The target is a minimum direct gap of 3.02 eV for Sr3ZrSn2O9 (Cmmm). A deviation of up to 0.02 eV is acceptable. We change the biaxial strain in the (010) plane and calculate with PBEsol in VASP 6.6.1. Keep in mind that only a few settings are available. They are -2, -1, 0, +1 and +2 %.

We begin at 0 %. The first run gives 2.97 eV.

This value is too low. One run does not tell us which way to go. So we make a second run at -1 %, which gives 3.05 eV.

No setting hits the target this time. The neighbours -1 % and 0 % give results on either side of 3.02 eV. Neither is within the tolerance. The nearer one is -1 %, at 3.05 eV. If we join the two results with a straight line, it reaches the target at about -0.6 %.